Our goal is an elastic constant C44 of 27.0 GPa, within 2.0 GPa, and the candidates are 12 crystals that contain gallium. Each is calculated separately with SevenNet-l3i5 using SevenNet 0.13.0. Each candidate's mean nearest-neighbour distance is available from earlier calculations, and the table that follows sets these values side by side.

```
candidate   structure  mean nearest-neighbour distance (Å)
AlGa2As3        I-4m2                               2.4884
Y2Sc2GaN5         R3m                               2.3028
GaFe2Ag4Si       R-3m                               2.7454
Mg2ScGa3O8       R-3m                               2.0146
Ga2Cu9Au         P3m1                               2.5670
GaNiCuPd        F-43m                               2.5711
MnGaInO4          R3m                               2.0376
Al2Ga3As4P        R3m                               2.4475
GaInCu2O5    P6_3/mmc                               1.9794
Ga2InBiO6          R3                               2.0448
Ga2Ir          P4/mmm                               2.5901
Ga2PtRh        P4/mmm                               2.6781
```

Since earlier results for crystals that contain gallium show that a larger mean nearest-neighbour distance mostly goes with a lower elastic constant C44, the mean nearest-neighbour distance of each candidate serves as a guide in choosing which one to try.

Our first calculation is for Mg2ScGa3O8, and it returns an elastic constant C44 of 57.8 GPa. Because the last value is too high, the next candidate should have a larger mean nearest-neighbour distance. Y2Sc2GaN5, at 2.3028 Å, is chosen and yields 91.4 GPa. Contrary to the rule of thumb, Y2Sc2GaN5 takes us further from the target. The mean nearest-neighbour distance evidently does not decide everything, and we carry on. Because the last value is too high, the next candidate should have a larger mean nearest-neighbour distance. GaFe2Ag4Si, at 2.7454 Å, is chosen and yields 6.3 GPa. If the last two results are joined by a straight line, the target falls at a mean nearest-neighbour distance of about 2.6377 Å. The nearest candidate still available is Ga2PtRh, at 2.6781 Å, with a result of 12.7 GPa. A linear estimate from the last two results places the target at a mean nearest-neighbour distance of roughly 2.5277 Å. Among those left, AlGa2As3, with 2.4884 Å, is nearest, and its result is 37.5 GPa. A straight line through the last two results puts the target at a mean nearest-neighbour distance of about 2.5687 Å. Of the candidates left, Ga2Cu9Au comes nearest, at 2.5670 Å, and it gives 27.8 GPa. Because this result meets the target of 27.0 GPa within the tolerance, this crystal is the one the search was after.